A chosen density for TaC (rock salt), reached by varying the biaxial strain in the (111) plane

The target for TaC (rock salt) is a density of 14.67 g/cm³, within 0.03 g/cm³. The setting to find is the biaxial strain in the (111) plane, and MS-B86bl calculations in VASP 6.6.1 are used for it. Keep in mind that runs are restricted to -3.6, -2.4, -1.2 and 0 %.

The search begins at 0 %, with a result of 14.46 g/cm³. We are too low at the moment. Since stretching a crystal usually lowers its density, -2.4 % is the sensible next step. It comes out at 14.92 g/cm³. A linear estimate from the last two points puts the target near -1.1 %. We run the closest available setting, -1.2 %, and get 14.69 g/cm³. This meets the target, and we stop.